Among 9 crystals of space group C2/m, a crystal with a volume per atom of 18.7 Å³, within 1.0 Å³, is sought. Candidates are calculated one after the other with PBE in VASP. Each candidate is listed below with its mean atomic mass, which was known beforehand.

```
candidate	mean atomic mass (u)
In2Sn5	118
CaLa5	122
K4AgAuBi2	110
HfGa6W	98
Mg2Zn3O5	32
GePbBr4	100
Y4AsClO4	53
Mg4HfSiO8	31
Pr3CoGe3	100
```

For crystals of space group C2/m, it is known from earlier results that a higher mean atomic mass mostly goes with a larger volume per atom. Candidates are chosen with this in mind.

1. A first calculation was made for CaLa5, giving 37.9 Å³.
2. Since the result was too high, Y4AsClO4 was chosen next for its lower mean atomic mass of 53 u. A value of 18.3 Å³ was obtained.

With this result, the crystal sought is identified, and the search is stopped.